Target: a density of 2.47 g/cm³ for AlB2N3 (R32), within 0.01 g/cm³. The setting varied is pressure, and the density is calculated with rVV10 using the unnamed code. Runs are available only at 0, 0.5, 1 and 2 GPa.

At 2 GPa, the starting point, the result is 2.53 g/cm³.

So far the value is too high, and pressure raises the density. On that basis 0.5 GPa is next. Outcome: 2.44 g/cm³.

Drawing a straight line through the last two results puts the target near 1.00 GPa. At 1 GPa, the nearest setting available, the result is 2.47 g/cm³.

This lies within tolerance of the target of 2.47 g/cm³, and the search ends after three runs.